Suppose we need a crystal with a mean nearest-neighbour distance of 2.4974 Å, within 0.0300 Å, and we have 11 crystals that contain silicon to choose from. The mean nearest-neighbour distance is calculated with LAK in VASP 6.6.1, one candidate at a time.

The table below gives the mean atomic mass of each candidate, a value we already know before the search begins.

| candidate | structure | mean atomic mass (u) |
|---|---|---|
| Pd6Si2Ge | P-62m | 85.26 |
| Co3Ni2Si10 | I4/mmm | 38.34 |
| Ti2SiGeO8 | C2/m | 27.04 |
| SiSnC2 | R3m | 42.70 |
| SiGeSn2O8 | C2/m | 38.84 |
| WSiGe | I4mm | 94.85 |
| CoNi2Si2Ge | Pm | 50.85 |
| WMoSi4 | P2 | 65.36 |
| ZrTa2SiC4 | P3m1 | 66.16 |
| TiTaSi4 | Amm2 | 56.86 |
| MgSiO3 | Cmcm | 20.08 |

A helpful pattern comes from earlier results for crystals that contain silicon: when the mean atomic mass is higher, the mean nearest-neighbour distance is mostly larger too. We use this to decide where to look. We begin with WMoSi4, whose mean nearest-neighbour distance comes out as 2.5639 Å. To bring the value down toward the target, we pick a crystal with a lower mean atomic mass, namely TiTaSi4 with 56.86 u. It yields 2.5100 Å. Since this result falls within the tolerance, we have found the crystal that matches 2.4974 Å, after two runs.